# Screening of crystals of space group P4mm for a chosen formation energy

Which of 9 crystals of space group P4mm has a formation energy of −1.138 eV/atom, within 0.030 eV/atom? We calculate formation energy for one candidate at a time, at the PBEsol level with the unnamed code. From earlier calculations, the mean nearest-neighbour distance of every candidate is already known and is given in the following table.

\begin{tabular}{lr}
\hline
candidate & mean nearest-neighbour distance (Å) \\
\hline
TiVCN & 2.060 \\
RbTi2PC & 2.340 \\
TiNbPtRu & 2.640 \\
KTi2PC & 2.309 \\
CoNiPd2Pt2 & 2.587 \\
CsTi2PC & 2.372 \\
TiTaGe2 & 2.643 \\
ZnPdRuPb & 2.703 \\
Zr2Nb2CN & 2.202 \\
\hline
\end{tabular}

For crystals of space group P4mm, earlier results show that a larger mean nearest-neighbour distance mostly goes with a higher formation energy. This trend guides the choice of the next candidate. First in line is KTi2PC, with a formation energy of −0.438 eV/atom. Next is TiVCN, whose mean nearest-neighbour distance of 2.060 Å is smaller. Its result is −1.138 eV/atom. With this, the crystal sought is found after two runs.